Which of 11 crystals that contain sodium comes to a minimum direct gap of 0.89 eV, within 0.10 eV, is found by calculating the candidates one after another with PBE+D3(BJ) in CP2K. The crystal structures used here had been relaxed beforehand with a different method, PBE. Each candidate comes with a known mean atomic mass, as listed here.

| candidate | structure | mean atomic mass (u) |
|---|---|---|
| Na6MgO4 | P6_3mc | 20.6 |
| Na7LiB4O10 | P1 | 16.9 |
| NaAuCl2 | P3m1 | 72.7 |
| KNa7B4O10 | P1 | 18.3 |
| Na7AgO4 | R-3m | 27.7 |
| Na3Li3Bi2 | P-6m2 | 63.5 |
| NaSbO3 | R-3 | 38.5 |
| Na2Ag2TeO | Cmm2 | 67.6 |
| Na2LiGa3Se3S3 | P31m | 49.6 |
| Na4CuAuP2 | C2/m | 51.8 |
| Na4AgCl5 | Immm | 37.7 |

For crystals that contain sodium, earlier results suggest a useful rule: where the mean atomic mass is higher, the minimum direct gap is mostly smaller. This helps decide which candidate to try.

The calculation for Na3Li3Bi2, the first candidate, gives 0.20 eV.

The last result lies below the target, which calls for a lower mean atomic mass. The candidate Na4CuAuP2, at 51.8 u, yields 0.47 eV.

Joining the last two results with a straight line points to a mean atomic mass near 33.6 u. The closest remaining candidate is Na4AgCl5, at 37.7 u, which yields 3.01 eV.

Following a straight line through the latest pair of results gives a mean atomic mass of about 49.5 u. At 49.6 u, Na2LiGa3Se3S3 is the closest candidate left, and it gives 1.25 eV.

That is where the search ends without a match. Judging by the results so far and the rule that guided the search, the crystal we are after should have a mean atomic mass between 49.6 u and 51.8 u, yet none of the candidates not yet tried falls in that range. The closest result, 1.25 eV, came from Na2LiGa3Se3S3.